At what biaxial strain in the (110) plane does the mean nearest-neighbour distance of LiLu4AlSe8 (F-43m) come to 2.528 Å, within a tolerance of 0.002 Å? Calculations with PBEsol in VASP 6.6.1 are used to find out. For this question the available runs cover -2.4, -1.2, 0, +1.2 and +2.4 % only.

The search begins at +2.4 %, where the result is 2.567 Å. Given that stretching a crystal usually moves its atoms apart, a result that is too high calls for a move toward +1.2 %. The run there gives 2.553 Å.

A straight line through the last two runs reaches the target at about -0.9 %. The nearest available setting is -1.2 %, which gives 2.528 Å. The result lies within the allowed deviation from the target, so the search ends after three runs.